For NbWMo2 (Pm), the biaxial strain in the (001) plane is sought that yields a volume per atom of 15.73 Å³, with a tolerance of 0.04 Å³. Answers are obtained from PET-OMAD-S calculations carried out with UPET 0.3.1. Calculations could be carried out only at -3, -1.5, 0, +1.5 and +3 %.

The first run, at 0 %, gives 15.91 Å³. The value obtained so far is too high. Since stretching a crystal usually gives it more volume, the next run used -3 %, which gave 15.54 Å³. From a linear estimate through the last two points, the target is expected near -1.5 %. We therefore run at -1.5 %, the closest available setting, and obtain 15.71 Å³. The value thus meets the target of 15.73 Å³ within the stated tolerance, and the search ends here after three runs.

The table below lists each of the runs discussed, in the order of execution.

```json
[
  {"strain (%)": 0, "volume per atom (Å³)": 15.91},
  {"strain (%)": -3, "volume per atom (Å³)": 15.54},
  {"strain (%)": -1.5, "volume per atom (Å³)": 15.71}
]
```